## Si3Sn3N8 (Pm): setting the minimum direct gap by adjusting the biaxial strain in the (010) plane

You wanted to know what biaxial strain in the (010) plane brings the minimum direct gap of Si3Sn3N8 (Pm) to 1.17 eV, give or take 0.03 eV. I ran revTPSS calculations in VASP to find out. The crystal structures themselves come from an earlier relaxation with r2SCAN. The calculations can only be run at -1.2, 0, +1.2 and +2.4 %.

The first run, at 0 %, gave 1.56 eV.

Too high, then, though from one point there's no telling which way to go. I therefore did a second run at +1.2 %, which came out at 1.39 eV.

Going by a straight line through the two most recent runs, the target should lie near +2.8 %. I used the nearest available setting, +2.4 %, which gave 1.17 eV.

That falls within the tolerance, so no further runs were needed.

Below is a summary of each run mentioned above, kept in the order I ran them.

| strain (%) | minimum direct gap (eV) |
|---|---|
| 0 | 1.56 |
| 1.2 | 1.39 |
| 2.4 | 1.17 |